# Finding the share of N replaced by C at which TaVN2 (Pmm2) reaches a given volume per atom

The task is to determine at which share of N replaced by C the volume per atom of TaVN2 (Pmm2) comes to 9.85 Å³ within 0.04 Å³. Each run is a PBE calculation in the unnamed plane-wave code. We are restricted to the settings 0, 25, 50, 75 and 100 %, and no other runs can be performed.

We begin at 100 % and obtain 10.55 Å³. The first run sat at the very edge of the available settings, and its value came out too high. That leaves only one direction in which to move, so the next run uses 50 %. The result is 10.16 Å³. A linear estimate from the last two points puts the target at roughly 10 %, so the next run is at 0 %, the nearest setting we can use. It yields 9.85 Å³. The result lies within the tolerance, and the search for 9.85 Å³ is complete after three runs.